**Searching crystals that contain ruthenium for a chosen density**

Among 13 crystals that contain ruthenium, we look for a density of 6.9 g/cm³ with a tolerance of 0.3 g/cm³. The density of each candidate is calculated with PET-MAD-S 1.6 in UPET, one at a time.

The table below lists the mean atomic mass of each candidate, which is already known.

```
candidate    structure  mean atomic mass (u)
LaRu2Si2        I4/mmm                    79
NbRuO4            Cmmm                    43
Ti4NbRuC3N3         Pm                    39
Ru2SnSeS2           Pc                    77
Ru5Mo            P-6m2                   100
Ni2PtRuSi4          Pm                    66
Ru2Si3           P-4c2                    57
Ru2Ge3           P-4c2                    84
Ti2NbRu4Mo        Pmmm                    86
Ta2Co3IrRu2       C2/m                   117
Ta3Ru             Cmcm                   161
ScRu         CsCl type                    73
NiRuGe2         P2_1/m                    76
```

Among crystals that contain ruthenium, a higher mean atomic mass mostly goes with a higher density, as earlier results show. We use this to choose among the candidates.

Starting with ScRu, we obtain 7.4 g/cm³.

This is too high, so the next candidate should have a lower mean atomic mass. We take Ni2PtRuSi4, whose mean atomic mass is 66 u. It gives 8.3 g/cm³.

Against the expected tendency, Ni2PtRuSi4 moved the result away from the target. The mean atomic mass alone does not determine the outcome. The search goes on. To lower the result, we choose a lower mean atomic mass. The candidate Ru2Si3 (57 u) gives 6.9 g/cm³.

This crystal meets the target of 6.9 g/cm³ within the tolerance. The search ends here, after three runs.